In search of the right thickness of a film with (110) faces: the electron affinity of HgTe (zinc blende)

Using MS2 in VASP 6.6.1, I looked for the thickness of a film with (110) faces at which the electron affinity of HgTe (zinc blende) equals 4.168 eV to within 0.020 eV. I used crystal structures that had already been relaxed with r2SCAN. The settings available to me were limited to 6.9, 9.2, 11.5 and 13.8 Å.

My first run, at 9.2 Å, gives 4.231 eV. The value is above the target. With only one point I cannot yet tell the direction, so my second run is at 6.9 Å, giving 4.163 eV. This falls within the tolerance, and I stopped there.